### Looking through crystals of four elements for the right band gap

The task here is to pick out, from 12 crystals of four elements, one with a band gap of 1.491 eV to within 0.300 eV. The band gap is calculated one crystal after another, using HSE06@PBE in GPAW 26.7.0. All structures come from an earlier relaxation with LDA.

The candidates, with their mean atomic mass, which is known already:

```json
[
  {"candidate": "Mg2SiGeN4", "structure": "Pc", "mean atomic mass (u)": 25.7},
  {"candidate": "Rb2CdSe2O6", "structure": "R-3m", "mean atomic mass (u)": 48.8},
  {"candidate": "AlGaInAs3", "structure": "Pmn2_1", "mean atomic mass (u)": 72.7},
  {"candidate": "YBiTeO2", "structure": "I4mm", "mean atomic mass (u)": 91.5},
  {"candidate": "BaCdSbF", "structure": "P4/nmm", "mean atomic mass (u)": 97.6},
  {"candidate": "ZrHfSi2O8", "structure": "I-4m2", "mean atomic mass (u)": 37.8},
  {"candidate": "LaYH6O6", "structure": "P-6", "mean atomic mass (u)": 23.6},
  {"candidate": "Be2SiSnN4", "structure": "I-42m", "mean atomic mass (u)": 27.6},
  {"candidate": "Cs2InTlF6", "structure": "Fm-3m", "mean atomic mass (u)": 69.9},
  {"candidate": "Na2Bi2Se3S", "structure": "Imm2", "mean atomic mass (u)": 91.6},
  {"candidate": "CsKH2F4", "structure": "I422", "mean atomic mass (u)": 31.3},
  {"candidate": "ZrHfPb2O6", "structure": "P4/mmm", "mean atomic mass (u)": 78.0}
]
```

For crystals of four elements, previous results show the band gap is mostly smaller where the mean atomic mass is higher. We use this to pick the next candidate. Candidate 1 is BaCdSbF, with a band gap of 0.840 eV. That's too low, so next is a crystal with a lower mean atomic mass: YBiTeO2, at 91.5 u. It gives 1.612 eV. This result fits, so this crystal is the answer and the search ends.